This memo records a search among 12 point defects in crystals that contain nitrogen for a substitution energy of 7.37 eV within 0.30 eV, calculating one candidate at a time with r2SCAN in VASP 6.6.1. Candidate changes in volume per atom from earlier calculations are tabulated below.

```
candidate	crystal structure	defect	change in volume (%)
TaN	WC type	Bi-doped, cell of 36 atoms	2.21
Ti2N	P4_2/mnm	O-doped, cell of 24 atoms	-0.08
Ta2NbN3	Amm2	Cl-doped, cell of 30 atoms	2.88
Zr3HfN4	Pm-3m	Ta-doped, cell of 32 atoms	-0.48
Nb4Al2CN	P-3m1	Ti-doped, cell of 32 atoms	-0.47
AlIn3PN3	P3m1	Sn-doped, cell of 32 atoms	0.24
W4MoN5	P-6m2	Ta-doped, cell of 40 atoms	0.47
Nb2Cr2CN	P4mm	Zr-doped, cell of 24 atoms	1.27
AlN	wurtzite	Ge-doped, cell of 36 atoms	1.66
HfGe5N8	I-4	Sb-doped, cell of 28 atoms	3.00
Zr2TaC2N	I4/mmm	Sn-doped, cell of 30 atoms	0.33
InN	zinc blende	C-doped, cell of 32 atoms	0.50
```

Among point defects in crystals that contain nitrogen, change in volume per atom and substitution energy mostly rise together in earlier results: a larger change in volume per atom goes with a higher substitution energy. The search uses this. Starting with Ti-doped Nb4Al2CN, the calculated substitution energy is −0.62 eV. The result is below the target, so the next candidate has a larger change in volume per atom: Bi-doped TaN, at 2.21 %. It gives 7.32 eV. This crystal satisfies the requirement, so no further candidates are checked. Total: two runs.